To find the biaxial strain in the (110) plane at which the volume per atom of ScIr2 (cubic Laves) comes to 17.03 Å³ within 0.02 Å³, we ran MACE-MPA-0 calculations in MACE 0.3.16. Calculations could be set up at -0.8, 0, +0.8 and +1.6 % and at no other settings.

A first run was made at 0 % and gave 16.76 Å³.

Because stretching a crystal usually gives it more volume and the last result was too low, the next setting followed directly: +0.8 %. Its run gave 16.89 Å³.

A straight line through the last two runs reached the target at about +1.66 %. The nearest available setting was +1.6 %, which gave 17.03 Å³.

With that, the target was met and the search was closed.